The task is to find the strain along [111] under uniaxial stress at which TbN (rock salt) has a volume per atom of 15.24 Å³, give or take 0.01 Å³. We use PET-OMat-S in UPET and try one setting after another. Only -1.6, -0.8, 0, +0.8 and +1.6 % are available as settings for the runs, and any answer must be chosen from among them.

The first run is made at 0 % and gives a value of 15.10 Å³. Because the current value is too low, we need to push it the other way. Here a basic physical fact helps: stretching a crystal usually gives it more volume. Following it, we choose +1.6 % and obtain 15.24 Å³. That result is close enough to the target, 15.24 Å³, and the search ends after two runs.